Among 10 crystals of three elements, we seek a crystal whose effective hole mass equals 1.45 mₑ to within 0.07 mₑ. Candidates are calculated one after the other with PBE+D3(BJ), using VASP. Earlier calculations provide the band gap for all candidates. These values are collected below.

```
candidate	band gap (eV)
GaAgCl4 (C2/m)	1.9
Mo2SeS3 (Pmm2)	0.7
BiSbBr6 (C2)	2.3
W2TeSe3 (C2/m)	0.7
K2AuF5 (Cmcm)	0.7
Hf3SeS5 (P3m1)	0.4
W3MoS8 (R3m)	0.9
AlGa2N3 (P-6m2)	1.5
MoTeSe (C2/m)	0.6
As2Se2S (C2/m)	0.6
```

The selection relies on a trend found earlier for crystals of three elements: a larger band gap mostly accompanies a larger effective hole mass. The first calculation, for W3MoS8, yields an effective hole mass of 0.65 mₑ. Too low a result calls for a larger band gap. The candidate GaAgCl4, at 1.9 eV, gives 1.50 mₑ. Since this crystal matches the target of 1.45 mₑ, the search concludes with it.